Target: a lattice parameter b of 5.8271 Å for KScPb2O6 (Amm2), tolerance 0.0070 Å. Variable: pressure. Calculations: r2SCAN in VASP. Runs are available only at the following settings: 0, 4, 8 and 12 GPa.

A first calculation at 0 GPa returns 5.8893 Å. The current value is too high. Since pressure usually shortens the lattice parameters, the next run uses 4 GPa. It gives 5.8299 Å. The result meets the target of 5.8271 Å within tolerance. The search ends after two runs.